At what pressure does Si5Ge2Sn (P3m1) have a lattice parameter a of 3.8717 Å, within 0.0040 Å? This is determined by calculation, using PBEsol in GPAW. Calculations can only be run at the following settings: 0, 2, 4 and 6 GPa.

The initial run was made at 2 GPa and gave 3.9259 Å. The value so far is too high. Since pressure usually shortens the lattice parameters, the next setting is 6 GPa, on the side this indicates. It gives 3.8698 Å. The value falls within tolerance, which concludes the search after two runs. For exactly 3.8717 Å, interpolation between the runs gives a setting of about 5.86 GPa.